### Which share of Te replaced by S brings W3MoTe4Se4 (Pm) to the wanted volume per atom

At which share of Te replaced by S does W3MoTe4Se4 (Pm) reach a volume per atom of 21.09 Å³, within 0.20 Å³? I worked this out with PBE+D3(BJ) calculations in GPAW 26.7.0. For the setting itself, the options are limited to 0, 25, 50, 75 and 100 %.

At 100 %, the first result was 18.63 Å³. After the first result came back too low at an end of the range, the search could only go one way. 75 % was next in line and returned 19.38 Å³.

A linear estimate from the last two runs gives about 18 %. Running at 25 %, the nearest setting available, gave 21.07 Å³. That meets the target: at 25 %, the value is 21.07 Å³. It took three runs.